# Screening crystals that contain aluminium for a target elastic constant C11

This search aims to find which of 13 crystals that contain aluminium reaches an elastic constant C11 of 151.90 GPa, to within 10.00 GPa. The calculations use PET-OMat-S in UPET, one crystal after another.

The table below gathers the formation energy of each candidate, taken from earlier calculations.

\begin{tabular}{lr}
\hline
candidate & formation energy (eV/atom) \\
\hline
Nb3AlCu2 (P4/mmm) & -0.05 \\
AlIn2N3 (P3m1) & -0.36 \\
AlSbP2 (R3m) & -0.09 \\
ThAl2Au2 (P4/nmm) & -0.73 \\
GaAlN2 (P-4m2) & -0.98 \\
Al4NiAg3 (R3) & -0.15 \\
ZrAlN2 (P-3m1) & -1.19 \\
Al2BAs2P (P3m1) & -0.21 \\
AlFeNiPt (F-43m) & -0.43 \\
Al3CoCuPt (P4mm) & -0.58 \\
AlNi4 (I4/m) & -0.32 \\
Al6CoAu (P-6m2) & -0.17 \\
Al2SbP (R3m) & -0.31 \\
\hline
\end{tabular}

Among crystals that contain aluminium, the formation energy and the elastic constant C11 tend to move in opposite directions in earlier results, so a higher formation energy points to a lower elastic constant C11. This helps decide where to look.

To start with, Al6CoAu is calculated and gives 101.61 GPa.

Being too low, the result points towards a lower formation energy, so Al2SbP is tried next. Its formation energy is −0.31 eV/atom, and it yields 104.67 GPa.

The value lies below the target. A lower formation energy is needed, and AlFeNiPt, with −0.43 eV/atom, gives 121.38 GPa.

A linear estimate places the target at a formation energy of around −0.65 eV/atom, so the next candidate is Al3CoCuPt, whose formation energy is −0.58 eV/atom. It gives 158.07 GPa.

This is within the tolerance of the target value, so this crystal is the answer.